### Pressure as a means of setting the lattice parameter a of La4NiPdO8 (C2/m)

This page records a search for the pressure that brings the lattice parameter a of La4NiPdO8 (C2/m) to 13.38 Å (tolerance 0.01 Å), using PBE as implemented in the unnamed code. The available settings are limited to 0, 1.5, 3 and 4.5 GPa.

At 0 GPa, the initial calculation yields 13.44 Å. So far the value is too high. It is known that pressure usually shortens the lattice parameters. The search therefore continues with 3 GPa, and the result is 13.33 Å. A straight line through the last two runs reaches the target at about 1.6 GPa. The nearest available setting, 1.5 GPa, gives 13.38 Å. This agrees with the target of 13.38 Å within the tolerance, and the search ends after three runs.